Using PBEsol in VASP, we compute the formation energy of 13 crystals of three elements one by one until a candidate reaches −2.600 eV/atom within 0.100 eV/atom. The following table collects the mean nearest-neighbour distance of each candidate as obtained in earlier calculations.

```
candidate  structure  mean nearest-neighbour distance (Å)
Al4SbAs3       I-42m                               2.4869
Ti2NO           R-3m                               2.0825
VCoSi4          R-3m                               2.3128
TaPO5           C2/m                               1.5928
Mg3Zn4O7         R3m                               1.9716
Ti6AuIr         Pm-3                               2.5410
CuAgAu2      Heusler                               2.7283
HfNbIr6        Fm-3m                               2.7582
CaMg14Nb       P-6m2                               3.0594
Na3ScF6       P2_1/c                               2.0928
TiNb3N2         Imm2                               2.0677
Ni2GeP         P-6m2                               2.3382
Ta6SnSb         Pm-3                               2.6951
```

In earlier results for crystals of three elements, crystals with a larger mean nearest-neighbour distance mostly show a higher formation energy. The search relies on this trend.

1. The first candidate is CaMg14Nb, whose formation energy comes out at 0.100 eV/atom.
2. Since the result is too high, the next candidate has a smaller mean nearest-neighbour distance. Ti2NO (2.0825 Å) gives −2.324 eV/atom.
3. From a straight line through the two most recent results, the target corresponds to a mean nearest-neighbour distance of about 1.9713 Å. The closest remaining crystal is Mg3Zn4O7 (1.9716 Å), with a result of −1.998 eV/atom.
4. Mg3Zn4O7 departs from the expected trend and moves the value away from the target. Other factors than the mean nearest-neighbour distance play a role, and the search continues. A smaller mean nearest-neighbour distance should lower the result, so we calculate TaPO5, with 1.5928 Å, and find −2.534 eV/atom.

This crystal fulfils the criterion, which concludes the search.